Search over 13 gallium-doped crystals that contain nitrogen for a change in volume per atom of 0.56 %, within 0.10 %. One PBE calculation per candidate, run in VASP 6.6.1. From earlier calculations, the distance to the site's neighbours of each candidate is known:

| candidate | crystal structure | defect | mean distance to neighbours (Å) |
|---|---|---|---|
| CaCN2 | R-3m | Ga-doped, cell of 32 atoms | 1.73 |
| SiGe2Sn3N8 | Imm2 | Ga-doped, cell of 28 atoms | 2.13 |
| Al2PN | P3m1 | Ga-doped, cell of 36 atoms | 2.17 |
| Si2Ge3SnN8 | Pm | Ga-doped, cell of 28 atoms | 1.89 |
| Si5GeN8 | R-3m | Ga-doped, cell of 28 atoms | 2.02 |
| ScN | rock salt | Ga-doped, cell of 32 atoms | 2.25 |
| MnSiN2 | Pna2_1 | Ga-doped, cell of 32 atoms | 1.93 |
| YAl3N4 | C2/m | Ga-doped, cell of 32 atoms | 2.19 |
| Ge2SiN4 | P2_1/m | Ga-doped, cell of 28 atoms | 1.90 |
| Ge3N4 | P6_3/m | Ga-doped, cell of 28 atoms | 1.91 |
| Si3Ge2SnN8 | C2 | Ga-doped, cell of 28 atoms | 1.93 |
| Li4ZnH3N3 | Imm2 | Ga-doped, cell of 44 atoms | 2.02 |
| LiSi2N3 | Cmc2_1 | Ga-doped, cell of 36 atoms | 1.91 |

In earlier results for gallium-doped crystals that contain nitrogen, distance to the site's neighbours and change in volume per atom mostly move in opposite directions: a larger distance to the site's neighbours goes with a smaller change in volume per atom. The next candidate is chosen on that basis. The search starts at Ga-doped Li4ZnH3N3, which gives a change in volume per atom of 2.90 %. To bring the value down, Ga-doped ScN is chosen for its larger distance to the site's neighbours (2.25 Å). Result: −0.72 %. Drawing a straight line through the last two results gives about 2.17 Å for the distance to the site's neighbours. Of those left, Ga-doped Al2PN (2.17 Å) is nearest: 0.52 %. That is within the tolerance around the target of 0.56 %, so this crystal is the answer. The search took three runs.